Which of the crystals of space group P2/m that contain oxygen comes closest to a target band gap?

The task is to find, among 10 crystals of space group P2/m that contain oxygen, one whose band gap is 1.24 eV to within 0.10 eV. Each candidate is calculated in turn with PBEsol in VASP 6.6.1. We start from known values. The formation energy of each candidate has been calculated before, and the table shows the results.

| candidate | formation energy (eV/atom) |
|---|---|
| NaCu7O4 | -0.5245 |
| ZrGe2SnO8 | -2.1492 |
| GaIn3Cu4O8 | -1.2192 |
| Hf3SiO8 | -3.3271 |
| Hf3GeO8 | -3.1325 |
| ZrSi3O8 | -2.8480 |
| Hf3SnO8 | -3.1667 |
| TaFeSe2O2 | -1.2213 |
| ScInCu2O4 | -1.7890 |
| HfTi3O8 | -3.2424 |

Among crystals of space group P2/m that contain oxygen, a higher formation energy mostly goes with a smaller band gap, according to earlier results. This helps us choose the next candidate.

A calculation for NaCu7O4 comes first and yields 0.72 eV. Since the value is too low, we look for a lower formation energy. GaIn3Cu4O8, at -1.2192 eV/atom, gives 0.38 eV. Here the guide fails, since GaIn3Cu4O8 moved away from the target. The formation energy is only part of the story, so we keep searching. We are below the target, so we move to ZrGe2SnO8, with a lower formation energy of -2.1492 eV/atom. Its result is 1.25 eV. This crystal meets the requirement, and we stop here after three runs.